For CoNi (WC type), the thickness of a film with (11-20) faces is sought at which the net spin moment per atom equals 1.353 μB to within 0.006 μB. The calculations use PBEsol in Quantum ESPRESSO. Calculations are possible at 3.7, 4.9, 6.1 and 7.4 Å and at no other settings.

The first run, at 7.4 Å, gives 1.228 μB. The first value, obtained at the extreme setting, falls short of the target. Only one side is left open, and the next run, with 6.1 Å, gives 1.259 μB.

Moving in the same direction, the next run is made at 4.9 Å, since the last step fell short. The result is 1.290 μB. The direction was correct but the distance insufficient, so 3.7 Å is tried next. It yields 1.350 μB. The result lies within the tolerance of the target value, so the search is complete after four runs.